**Finding a target maximum zone-centre phonon frequency without LO shift among crystals that contain tin**

We calculate the maximum zone-centre phonon frequency without LO shift of 15 crystals that contain tin one after another, with PET-OMat-S in UPET 0.3.1, until one lands within 20.0 cm⁻¹ of 185.0 cm⁻¹.

From earlier calculations, the candidates have the following bulk moduli:

| candidate | bulk modulus (GPa) |
|---|---|
| CuPdSn2 (P-3m1) | 87.09 |
| GeSn (wurtzite) | 44.62 |
| CeCo2GeSn (I4mm) | 94.90 |
| Co7Sn4 (P-6m2) | 129.54 |
| CdCo2SnO6 (R3) | 152.21 |
| InAg9Sn2 (P-6m2) | 71.01 |
| Si4SnC5 (I-4m2) | 185.77 |
| Zn2GeSnAs4 (I-4) | 54.43 |
| Si5Ge3Sn3C5 (R3m) | 102.12 |
| CdNiSn2 (P-3m1) | 63.71 |
| ScNbSn4 (I422) | 61.49 |
| Ti2NiSn (Ama2) | 114.80 |
| GeSnPb (Imm2) | 36.07 |
| Ge9Sn (Imm2) | 52.56 |
| Mg2ZrSnS6 (R3) | 67.43 |

In crystals that contain tin, a higher bulk modulus usually comes with a higher maximum zone-centre phonon frequency without LO shift, according to earlier results. The search relies on this.

For GeSn, the first candidate, the calculation gives 219.9 cm⁻¹. The result exceeds the target. We move to a lower bulk modulus and pick GeSnPb (36.07 GPa), which gives 196.1 cm⁻¹. The value falls within the tolerance, which makes this the crystal the search looks for.